The aim is to find the biaxial strain in the (010) plane at which the maximum zone-centre phonon frequency without LO shift of InS (C2/m) reaches 283.93 cm⁻¹, within 0.90 cm⁻¹. Calculations with PBE+D3(BJ) in VASP are used to answer this. Runs can be performed at 0, +1, +2 and +3 %, and at no settings in between.

We start at 0 %, where the calculation yields 290.40 cm⁻¹. The opening run sat at one end of the available settings, and the value it produced was too high. The remaining candidates all lie on one side, so +2 % comes next. Its result is 277.90 cm⁻¹. According to a straight line through the previous two runs, the target lies at about +1.0 %. At +1 %, the setting closest to this, the calculation gives 283.77 cm⁻¹. The value is close enough to the target, and the search ends after three runs.

All runs are collected in the following table in the order in which they were carried out.

| strain (%) | max. phonon at Γ, no LO shift (cm⁻¹) |
|---|---|
| 0 | 290.40 |
| 2 | 277.90 |
| 1 | 283.77 |